At which share of Ge replaced by Sn does the lattice parameter a of Ge (diamond) reach 6.519 Å, within 0.040 Å? This section answers the question with PET-OMAD-S calculations in UPET. The runs can only be made at the following settings: 0, 25, 50, 87.5 and 100 %.

We start at 87.5 %. This gives 6.427 Å. We are below the target, but one run cannot tell us the direction. A second run at 25 % gives 5.897 Å. A straight line through the last two runs reaches the target at about 98 %. The nearest available setting is 100 %, which gives 6.529 Å. This meets the tolerance, and the search finishes.